The question is at which biaxial strain in the (11-20) plane the volume per atom of Mg6ZnO7 (R-3m) reaches 9.330 Å³. A tolerance of 0.010 Å³ is allowed. Calculations with PET-OMAD-S+D3(BJ) in UPET 0.3.1 answer it. The search is limited to the settings -0.5, 0, +0.5 and +1 %.

A run at 0 % comes first. It returns 9.194 Å³. The value so far is too low. We know that stretching a crystal usually gives it more volume. The next setting is therefore +1 %. It gives 9.335 Å³.

The result is close enough to 9.330 Å³. No further run is needed. An interpolation between the runs puts exactly 9.330 Å³ at about +0.965 %.